Screening films with (0001) faces for a target ionisation energy

Which of 12 films with (0001) faces reaches an ionisation energy of 7.08 eV, within 0.20 eV? To answer this, I computed the ionisation energy of one candidate at a time with r2SCAN in VASP 6.6.1. I took the crystal structures from earlier relaxations performed with PBE. Table 1 lists the band gap of each candidate, taken from earlier calculations.

```
candidate      crystal structure                               film  band gap (eV)
Ge4H(0001)                     –   13 Å, H-capped, H at the surface           0.25
NaLi2Bi(0001)                  –             8 Å, Na at the surface           0.38
Ge3Cl(0001)                    –  10 Å, H-capped, Cl at the surface           0.23
MgO(0001)               P6_3/mmc                             12.7 Å           3.93
Ge3N4(0001)               P6_3/m                              7.8 Å           1.02
SiO2(0001)                P3_221                              7.4 Å           4.00
In2S3(0001)                 R-3c                             11.9 Å           1.25
Lu2O3(0001)                P-3m1                             11.5 Å           4.52
Li3Bi(0001)                    –             8 Å, Li at the surface           1.31
Y2O3(0001)                 P-3m1                              5.9 Å           4.49
Ge3H(0001)                     –   10 Å, H-capped, H at the surface           0.37
Rh2O3(0001)                 R-3c                              9.3 Å           0.69
```

Within films with (0001) faces, earlier calculations show that the ionisation energy mostly rises together with the band gap, such that a larger band gap means a higher ionisation energy. The search followed this trend.

My first calculation was for SiO2(0001), giving 8.82 eV. Since the result is above the target, the next candidate was In2S3(0001), with a smaller band gap of 1.25 eV. This gave 7.11 eV. With this result inside the tolerance, I identified this crystal as the one sought.